Using r2SCAN in VASP, we went through 15 crystals that contain barium one candidate at a time, looking for one with a formation energy of −1.140 eV/atom, within 0.100 eV/atom. Earlier calculations give the mean nearest-neighbour distance for every candidate, as summarised in the following table.

| candidate | structure | mean nearest-neighbour distance (Å) |
|---|---|---|
| BaPd2P2 | P4/mmm | 2.6173 |
| BaSrScNbO6 | R3 | 2.1478 |
| BaMgI2F2 | Cm | 2.4141 |
| Ba2NbBiO6 | P4/mmm | 2.2538 |
| Ba2TaIrO6 | P4/mmm | 2.1618 |
| BaGaBO4 | Pnma | 1.6823 |
| Ba3Ca | Fm-3m | 4.2441 |
| BaSrCdP2 | Cmc2_1 | 2.8530 |
| Ba2SrSn3O9 | P-3m1 | 2.2223 |
| Ba2SrTeO6 | R-3 | 2.1471 |
| Ba3Sr2CaO6 | P-62m | 2.5669 |
| Ba4SO3 | Cmce | 2.6871 |
| BaAl2SnO6 | R32 | 1.9901 |
| Ba3CaRu2S9 | P-3m1 | 2.5699 |
| Ba3HfTi2O9 | Pmm2 | 2.1239 |

Earlier work on crystals that contain barium shows that their mean nearest-neighbour distance and formation energy mostly rise together: a larger mean nearest-neighbour distance tends to mean a higher formation energy. This informs our choice. First in line is Ba3Ca. Its formation energy is 0.025 eV/atom. Being above the target, this calls for a candidate with a smaller mean nearest-neighbour distance. BaSrCdP2, at 2.8530 Å, gives −1.105 eV/atom. BaSrCdP2 gives −1.105 eV/atom, close enough to −1.140 eV/atom, and is the answer after two runs.